**Biaxial strain in the (0001) plane needed for a given minimum direct gap in Sc2GaInO6 (R3)**

For Sc2GaInO6 (R3), the aim is to locate the biaxial strain in the (0001) plane at which the minimum direct gap equals 3.76 eV within 0.01 eV. The runs below were done with r2SCAN+rVV10 in VASP. The crystal structures used here had been relaxed beforehand with r2SCAN. For this question the available runs cover 0, +0.5, +1 and +1.5 % only.

Starting at +0.5 %, the calculation gives 3.84 eV.

Since the result is too high and one run cannot indicate the direction, +1.5 % is tried next, with the result 3.76 eV.

With this the result falls inside the tolerance, so no further runs are needed.